The question here is at which biaxial strain in the (11-20) plane the band gap of Zn2Cd3Se5 (R3m) reaches 0.500 eV, within 0.007 eV. I answer it with calculations using PBEsol in VASP. Runs are possible only at the following settings: 0, +0.5, +1 and +1.5 %.

The first run, at 0 %, gives 0.550 eV. The starting point was the extreme setting, and the value it produced was too high. Because no setting lies further out, the remaining candidates are all on one side. Running +1 % gives 0.458 eV. A straight line through the last two runs reaches the target at about +0.54 %. The nearest available setting is +0.5 %, which gives 0.504 eV. That is close enough to the target of 0.500 eV, and the search stops after three runs.